The task is to find the share of Te replaced by S at which ZrTe2 (single layer) has a mean nearest-neighbour distance of 2.68 Å, within 0.02 Å. The calculations are carried out with PBEsol in GPAW. The set of available settings is limited to 0, 33.3, 83.3 and 100 %.

At 83.3 %, the first calculation gives 2.58 Å. That value is too low, but a single run does not show in which direction to move. A second run at 0 % gives 2.88 Å. From a straight line through the two most recent points, the target lies near 56 %. At 33.3 %, the nearest available setting, the result is 2.68 Å. The target of 2.68 Å is met within the tolerance, and the search ends here.